The aim was to find which of 11 point defects in crystals that contain germanium had a maximum gap near the Fermi level of 0.58 eV, within 0.10 eV. The maximum gap near the Fermi level was calculated for one candidate at a time with PBEsol in Quantum ESPRESSO 7.5.

For each candidate the distance to the site's neighbours was known from earlier calculations, as listed in the following table.

| candidate | crystal structure | defect | mean distance to neighbours (Å) |
|---|---|---|---|
| Ti3GeO8 | C222 | 12.5% N | 1.975 |
| Si2GeO6 | C2 | 12.5% Al | 1.746 |
| SiGe5N8 | Pm | 10% Al | 1.857 |
| Ge3N4 | Fd-3m | S-doped, cell of 28 atoms | 2.316 |
| Zr3Ge3N8 | R-3m | 8.33% Nb | 1.963 |
| Si3Ge3N8 | P-6 | 6.25% C | 1.847 |
| GeO2 | P4_12_12 | Si-doped, cell of 24 atoms | 1.630 |
| TiGeO4 | Cmmm | 25% In | 2.107 |
| TiSi2GeO8 | Pm | Ga-doped, cell of 48 atoms | 1.944 |
| SiGeN2O | P2_1 | 25% B | 1.552 |
| ZrGeO4 | I4_1/a | 25% Si | 1.673 |

Among point defects in crystals that contain germanium, earlier results had shown that the maximum gap near the Fermi level was mostly smaller where the distance to the site's neighbours was larger. The candidates were picked with this in mind.

The calculation for Zr3Ge3N8 with 8.33% Nb, taken first, gave 1.11 eV.

Too high, so the search moved to a larger distance to the site's neighbours, choosing TiGeO4 with 25% In at 2.107 Å. It gave 1.57 eV.

Against the rule of thumb, TiGeO4 with 25% In took the result further from the target. The distance to the site's neighbours was clearly not the only factor, and the search continued. Being too high, the result pointed to a larger distance to the site's neighbours. S-doped Ge3N4 (2.316 Å) was calculated next and gave 0.63 eV.

This one fell within the tolerance and was taken as the result of the search for 0.58 eV.